The question addressed was which of 13 crystals that contain nickel would have a density of states near the Fermi level of 0.501 states/eV per atom with a tolerance of 0.050 states/eV per atom. Calculations with AM05 in Quantum ESPRESSO were performed on one candidate at a time. Before these calculations, the structures were relaxed with PBEsol. Values of the mean atomic mass, already known for every candidate, are given in the table below.

| candidate | structure | mean atomic mass (u) |
|---|---|---|
| Ni3Ag3Sn2 | Pm | 92.1 |
| FeCo2Ni | P2/m | 58.1 |
| La2NiGeO6 | P4/mmm | 50.5 |
| CoNiRuSi6 | P3m1 | 43.0 |
| La2NiSnO6 | P4/mmm | 55.1 |
| NiPt | P4/mmm | 126.9 |
| CrNiO3 | R3c | 31.7 |
| CoNiPt2 | R3m | 126.9 |
| FeNiB2 | Amm2 | 34.0 |
| CoNiRu2 | P2/m | 79.9 |
| Fe3NiB2 | Fmm2 | 41.3 |
| Co3Ni3Pd | R3 | 65.6 |
| FeNi3 | Cu3Au type | 58.0 |

In earlier results for crystals that contain nickel, crystals whose mean atomic mass was higher mostly also had a higher density of states near the Fermi level. Candidates were chosen with this in mind.

The first candidate was FeCo2Ni, whose density of states near the Fermi level came out as 0.862 states/eV per atom.

To lower the result, a candidate with a lower mean atomic mass was selected, namely FeNiB2 (34.0 u). It gave 0.471 states/eV per atom.

The crystal was therefore the one sought, and the search concluded.